### Finding the share of Co replaced by Ni that gives ZrCo6Si6 (P6/mmm) the wanted density

We look for the share of Co replaced by Ni that brings the density of ZrCo6Si6 (P6/mmm) to 6.673 g/cm³, to within 0.006 g/cm³, calculating with PBEsol in VASP. The settings available for the runs were 0, 16.7, 50, 83.3 and 100 %, and no others.

The first run, at 100 %, gives 6.499 g/cm³. Our first run used the outermost setting there is, and the value it gave is too low. That leaves just one side to explore, so we move on to 83.3 %, which yields 6.529 g/cm³. Going by a straight line through the last two runs, the target lies at about 3 %. So the next run is at 0 %, the nearest possible setting, which gives 6.692 g/cm³. Drawing a straight line through the last two results, we expect the target at about 10 %. The nearest setting we can use is 16.7 %. It gives 6.661 g/cm³. The results for 0 % and 16.7 %, two neighbouring settings, bracket the target of 6.673 g/cm³, but each lies outside the tolerance. The nearest is the one for 16.7 %, which gives 6.661 g/cm³. A straight line between the two results crosses the target at about 10 %.